We searched among 13 crystals that contain scandium for one with a formation energy of -0.726 eV/atom, within 0.100 eV/atom, calculating the formation energy with PBEsol in GPAW for one candidate at a time. The following table gives, for each candidate, the mean nearest-neighbour distance known from earlier calculations.

| candidate | structure | mean nearest-neighbour distance (Å) |
|---|---|---|
| LaScSi2O7 | C2 | 1.74 |
| ScCuS2 | I-42d | 2.33 |
| La3Lu4ScS12 | Pm | 2.64 |
| Mg2ScTa | Pmm2 | 2.90 |
| ScVAlAs | Pm | 2.56 |
| ScHfB4 | Immm | 2.04 |
| ScZrCo4 | F-43m | 2.53 |
| CuScO2 | P4/mmm | 2.03 |
| ScNbSi4 | F222 | 2.59 |
| ScTaPd6 | P4/mmm | 2.75 |
| LaScO3 | P3m1 | 2.18 |
| ScInO3 | P6_3/mmc | 2.08 |
| Sc6AlGaC2 | P4/mmm | 2.41 |

Among crystals that contain scandium, earlier results indicate that a larger mean nearest-neighbour distance is mostly accompanied by a higher formation energy. This relation was used to select the next candidate.

For the first candidate, ScVAlAs, we obtain a formation energy of -0.425 eV/atom. As the value lies above the target, the search continued with ScZrCo4, which has a smaller mean nearest-neighbour distance of 2.53 Å and gives -0.385 eV/atom. Unexpectedly in light of the rule of thumb, ScZrCo4 brings the value further from the target, implying that more than the mean nearest-neighbour distance is involved. We then continued the search. As the value lies above the target, the search continued with ScCuS2, which has a smaller mean nearest-neighbour distance of 2.33 Å and gives -1.181 eV/atom. Going by a linear estimate through the last two results, the target lies at a mean nearest-neighbour distance near 2.44 Å. Among the remaining crystals, Sc6AlGaC2 is closest with 2.41 Å, and it gives -0.672 eV/atom. The crystal thus meets the target of -0.726 eV/atom within the tolerance and is the one the search was aimed at.